Which of 11 crystals that contain nitrogen has a mean nearest-neighbour distance of 1.56 Å, within 0.02 Å? We calculate the mean nearest-neighbour distance for one candidate at a time with PBE+D3(BJ) in Quantum ESPRESSO 7.5.

The table below lists the known mean atomic mass for every candidate.

| candidate | structure | mean atomic mass (u) |
|---|---|---|
| ZnS3N | C2/m | 35.1 |
| Al2B4PN5 | P3m1 | 16.5 |
| Al2GaBN4 | Cm | 23.8 |
| B6PN5 | P-6m2 | 13.8 |
| AlBN2 | P-3m1 | 16.5 |
| Ga3AlN4 | Pmm2 | 36.5 |
| AgS2N | Imm2 | 46.5 |
| AlB3N4 | P-6m2 | 14.4 |
| GaBSbN | P-6m2 | 54.1 |
| Ca2HN | P-3m1 | 23.8 |
| AlGa2B3P3N3 | P-62m | 27.8 |

Among crystals that contain nitrogen, a higher mean atomic mass mostly goes with a larger mean nearest-neighbour distance, according to earlier results. The search uses this to choose among the candidates.

The first candidate is Ca2HN, with a mean nearest-neighbour distance of 2.44 Å.

Too high, so we turn to B6PN5, whose mean atomic mass of 13.8 u is lower. It gives 1.53 Å.

From a straight line through the two latest points, the target lies at a mean atomic mass of about 14.1 u. Among the rest, AlB3N4 with 14.4 u is closest. It returns 1.56 Å.

That identifies the crystal in question, which ends the search after three runs.